# Determination of the thickness of a film with (100) faces at which WO3 (P4/ncc) attains a specified electron affinity

A value of the thickness of a film with (100) faces is sought for which WO3 (P4/ncc) has an electron affinity of 7.3 eV, within 0.1 eV. The electron affinity is calculated with LDA using SIESTA 5.4.2. Structural relaxation was carried out in advance with PBEsol. No settings other than 5.3, 7.9, 10.5 and 13.2 Å are available for runs.

Starting at 7.9 Å, the calculation yields 6.9 eV. Too low a value is obtained, and with one run alone the direction cannot be judged. A second run at 5.3 Å gives 5.9 eV.

Moving this way led away from the target, so the next run is made at 13.2 Å, yielding 7.7 eV. As the target is enclosed by the runs at 7.9 Å and 13.2 Å, the intermediate setting 10.5 Å is chosen. It gives 7.3 eV. With this result inside the tolerance, the search is complete after four runs.